Among 12 crystals of space group P2/m, one with a Fermi velocity of 2.2 ×10⁵ m/s (tolerance 0.2 ×10⁵ m/s) is sought. Candidates are calculated one after the other with PBEsol in Quantum ESPRESSO 7.5. For each candidate, the mean nearest-neighbour distance is already known from previous calculations. The values are:

```
candidate  mean nearest-neighbour distance (Å)
CoNi2Pd                                  2.533
CoNiRu2                                  2.491
Ni2AgAu                                  2.649
ScNb3                                    2.812
CoNiPdPt                                 2.594
Ni2PdPt                                  2.594
WMo3                                     2.710
NbRe3                                    2.662
Al2NiCu                                  2.522
Al2CuRh                                  2.569
Al2CuAg                                  2.664
Al2CuPt                                  2.596
```

Since earlier results for crystals of space group P2/m show that a larger mean nearest-neighbour distance mostly goes with a higher Fermi velocity, the mean nearest-neighbour distance serves as a guide in this search.

We start with Ni2AgAu, which gives 2.8 ×10⁵ m/s.

This is too high, so a crystal with a smaller mean nearest-neighbour distance is next: CoNiPdPt, whose mean nearest-neighbour distance is 2.594 Å. It gives 2.7 ×10⁵ m/s.

That is above the target, so we choose Al2CuRh, whose mean nearest-neighbour distance of 2.569 Å is smaller. It gives 7.0 ×10⁵ m/s.

The step to Al2CuRh increased the distance to the target. Clearly the mean nearest-neighbour distance does not account for everything, so we continue. Since the value is too high, the next candidate is CoNiRu2, with a smaller mean nearest-neighbour distance of 2.491 Å. Its result is 2.3 ×10⁵ m/s.

This crystal is the one sought, and the search ends with four runs in total.